Among 10 crystals of two elements, I searched for one with a minimum direct gap of 4.645 eV, to within 0.100 eV, calculating candidates one by one with vdW-DF-C09 in SIESTA. I list the volume per atom of each candidate here, as known from earlier calculations.

| candidate | volume per atom (Å³) |
|---|---|
| Li3Bi (P6_3/mmc) | 21.3 |
| SiC (P6_3mc) | 10.6 |
| AuI (P4_2/ncm) | 30.4 |
| Si3N4 (Fd-3m) | 8.5 |
| AuBr (P4_2/ncm) | 26.4 |
| BP (wurtzite) | 11.9 |
| MgF2 (rutile) | 11.1 |
| MoS2 (R3m) | 17.3 |
| WS2 (P6_3/mmc) | 17.4 |
| BN (R3m) | 8.4 |

For crystals of two elements, earlier results suggest that the minimum direct gap is mostly smaller when the volume per atom is larger. I pick the next candidate with this in mind.

Starting with BP, I obtain a minimum direct gap of 2.745 eV. Too low, so I move to a smaller volume per atom and pick BN (8.4 Å³). The result is 4.584 eV. This crystal meets the target within the tolerance, and I stopped after two runs.